This entry identifies which of 12 crystals of space group Cm that contain sulfur has a minimum direct gap of 1.375 eV, within 0.080 eV. It calculates the minimum direct gap for one candidate at a time with mBJ in VASP. The crystal structures come from an earlier relaxation with a different method, PBEsol. Below, the table shows the mean atomic mass of each candidate, available beforehand.

| candidate | mean atomic mass (u) |
|---|---|
| Zn5CdSe3S3 | 64 |
| Zn2SeS | 60 |
| Pt4Se3S5 | 98 |
| MgZn3Hg2S6 | 68 |
| Sn4Se3S5 | 73 |
| TiSn3Se2S6 | 63 |
| Cd2SeS | 84 |
| Cd3Hg3SeS5 | 98 |
| Cd2Sn2SeS3 | 80 |
| Zn4TeS3 | 61 |
| Hg2SeS | 128 |
| Zn3HgS4 | 66 |

Earlier results for crystals of space group Cm that contain sulfur show that those with a higher mean atomic mass mostly have a smaller minimum direct gap. This guides the choice of candidates.

Cd2SeS comes first and gives 2.226 eV.

Too high. A candidate with a higher mean atomic mass follows, namely Pt4Se3S5 at 98 u, and yields 1.419 eV.

This crystal meets the target of 1.375 eV, so no further candidate follows.